At which biaxial strain in the (001) plane does the density of ZrCrN2 (P4/mmm) reach 6.56 g/cm³ within 0.02 g/cm³? Determined by calculations with PBEsol in GPAW 26.7.0. Of all settings, only 0, +0.75, +1.5 and +2.25 % can be used for runs.

At 0 %: 6.78 g/cm³. As stretching a crystal usually lowers its density, a value that is too high points to +0.75 %. That run gives 6.69 g/cm³.

By a straight line through the last two runs, the target lies at about +1.83 %. Run at +1.5 %, the nearest available: 6.61 g/cm³. A straight line through the last two results points to about +1.97 %. The nearest setting, +2.25 %, gives 6.53 g/cm³. Neither +1.5 % nor +2.25 %, the two settings whose results enclose 6.56 g/cm³, is within tolerance. +2.25 % is closer, giving 6.53 g/cm³. A straight line between them places the target at approximately +1.97 %.